**Searching among crystals with the zinc-blende structure for a target mean nearest-neighbour distance**

Among 10 crystals with the zinc-blende structure, one is sought with a mean nearest-neighbour distance of 1.97 Å, within 0.03 Å. Since each mean nearest-neighbour distance must be calculated with optB88-vdW in SIESTA, the candidates are taken one by one.

The table below lists the candidates together with their mean atomic mass, which is already known.

```
candidate  mean atomic mass (u)
AlAs                      50.95
AlN                       20.49
InAs                      94.87
CdSe                      95.69
BN                        12.41
InSb                     118.29
InP                       72.90
InN                       64.41
ZnTe                      96.49
MgS                       28.18
```

For crystals with the zinc-blende structure, earlier results indicate that a higher mean atomic mass mostly goes with a larger mean nearest-neighbour distance, and the choice of candidates is guided by this.

1. The calculation for ZnTe, the first candidate, yields 2.66 Å.
2. This is too high, so a crystal with a lower mean atomic mass is chosen next: MgS, with a mean atomic mass of 28.18 u. It gives 2.48 Å.
3. The value is above the target, which points to a lower mean atomic mass. Accordingly, BN (mean atomic mass 12.41 u) is calculated and gives 1.58 Å.
4. A straight line through the last two results puts the target at a mean atomic mass of about 19.24 u. Of the remaining candidates, AlN comes nearest (20.49 u), and it gives 1.91 Å.

The rule guiding the search and the values computed so far both point to a mean atomic mass from 20.49 u to 28.18 u. Every candidate not yet tried lies outside this interval. The search therefore ends after four runs, with AlN closest at 1.91 Å.